Here the task was to find, among 14 crystals that contain bismuth, a crystal with a mean nearest-neighbour distance of 2.7015 Å (tolerance 0.0400 Å). We worked through them one by one with PBE+D3(BJ) calculations in VASP.

We already had the mean atomic mass for each candidate, as the table below shows.

| candidate | structure | mean atomic mass (u) |
|---|---|---|
| Bi2SbTe3 | P3m1 | 153.8 |
| AlBiO3 | R-3 | 56.8 |
| Bi4Sb4TeSe11 | Pm | 116.0 |
| Be2BiI | P3m1 | 88.5 |
| Zn2BiBr | R3m | 104.9 |
| Bi2Se3 | Immm | 131.0 |
| Sc2Bi2AsCl | P3m1 | 103.0 |
| AlBiO3 | cubic perovskite | 56.8 |
| InBiSe | P3m1 | 134.3 |
| GaBiCS | R3m | 80.7 |
| LiBiI4 | C2/m | 120.6 |
| BiSe2 | Pa-3 | 122.3 |
| Bi3Te2S | P-3m1 | 152.4 |
| BiF5 | I4/m | 50.7 |

We relied on a trend from earlier results for crystals that contain bismuth: a higher mean atomic mass mostly came with a larger mean nearest-neighbour distance.

The search began with BiF5, at 2.0266 Å.

The value was too low. Next came Zn2BiBr, a crystal with a higher mean atomic mass (104.9 u), and it gave 2.6770 Å.

This was the crystal we wanted, so we stopped there.